Target volume per atom of YAlO3 (R-3): determination of the pressure

Calculations with revPBE in VASP determine the pressure at which the volume per atom of YAlO3 (R-3) comes to 11.190 Å³, within 0.030 Å³. The accessible settings are limited to 0, 2, 4 and 8 GPa.

At 0 GPa, the first result is 11.721 Å³. Because pressure lowers the volume per atom, a value that is too high calls for a move to 2 GPa. That setting gives 11.578 Å³. By a straight line through the last two results, the target lies at about 7.4 GPa. Run at the nearest setting, 8 GPa: 11.196 Å³. The target 11.190 Å³ is met within the tolerance, which ends the search after three runs.